Among 14 crystals that contain hafnium, the search is for a crystal with a band gap of 2.15 eV, within 0.10 eV, and the candidates are taken one by one and calculated with PBE using PySCF. The geometries were not relaxed anew here, but taken from an earlier relaxation with PBEsol.

The table below lists the candidates together with their mean atomic mass, which is already known.

```
candidate           mean atomic mass (u)
HfN (rock salt)                     96.2
Sr2HfSnO6 (P4/mcc)                  56.8
BaHf2SnO6 (P4/mmm)                  70.9
BaHfAl2O6 (P4/mmm)                  46.6
HfSiC2 (P6_3mc)                     57.6
HfSiGe (F222)                       93.1
Hf2SiGeTe2 (P-4m2)                 118.8
HfNb (R-3m)                        135.7
Sr2HfTiO6 (P4/mbm)                  49.8
Hf4AlGaC2 (P-6m2)                  104.3
HfVN2 (P-6m2)                       64.4
HfTiGe2O6 (P4/mmm)                  46.8
SrHf2SnO6 (P4/mmm)                  65.9
CaHf2SnO6 (P4/mmm)                  61.2
```

Among crystals that contain hafnium, a higher mean atomic mass has mostly gone together with a smaller band gap in earlier results, which provides a guide for the search. For the first candidate, HfSiGe, the result is 0.00 eV. Because the value is below the target, Sr2HfTiO6 is tried next, since its mean atomic mass of 49.8 u is lower. It returns 1.99 eV. Since this is too low, a crystal with a lower mean atomic mass is taken next: BaHfAl2O6, with a mean atomic mass of 46.6 u, which gives 2.11 eV. The search therefore ends with this crystal, which matches the target of 2.15 eV after three runs.